**Finding a target Young's modulus in crystals of space group Pm**

Which of 10 crystals of space group Pm has a Young's modulus of 123 GPa, within 8 GPa? We calculate the Young's modulus one candidate at a time with PET-OMAD-S in UPET. Earlier calculations give the mean nearest-neighbour distance of each candidate. They are listed below.

```
candidate	mean nearest-neighbour distance (Å)
Al3Ga2B3N8	1.70
TiPd3Si3Ge	2.48
Al2Ga2P3N	2.15
ScAl6GaN8	1.90
Ga5In3Sb8	2.68
Sn6Te2Se3S	2.95
AlB5Sb3N3	1.77
Ag6AsPTe8	2.62
ScAlGaBP4	2.18
Zr4HfTi2NbSi8	2.54
```

Earlier results show a trend for crystals of space group Pm. A larger mean nearest-neighbour distance usually comes with a lower Young's modulus. We choose candidates with this in mind.

1. The search begins with Al3Ga2B3N8. The result is 351 GPa.
2. Since the result is too high, the next candidate has a larger mean nearest-neighbour distance: Ag6AsPTe8, at 2.62 Å, giving 29 GPa.
3. A straight line through the last two results puts the target at a mean nearest-neighbour distance of about 2.35 Å. Of the remaining crystals, TiPd3Si3Ge comes nearest (2.48 Å). It gives 129 GPa.

That is the crystal we were after. The search ends.